# Search over strain along [0001] under uniaxial stress for a target transverse strain in Ge3N4 (P6_3/m)

At which strain along [0001] under uniaxial stress does the transverse strain of Ge3N4 (P6_3/m) reach 0.156 %, within 0.030 %? Calculations with r2SCAN in the unnamed code answer this. At settings other than -1.6, -0.8, +0.8 and +1.6 %, no runs can be done.

At +0.8 %, the first run gives −0.162 %. The value so far is too low. Since a crystal that is stretched in one direction usually shrinks across it, the next run moves to −0.8 %, which gives 0.160 %.

This falls within the tolerance, so the search for 0.156 % ends with two runs. By interpolation, the setting for exactly 0.156 % is roughly −0.780 %.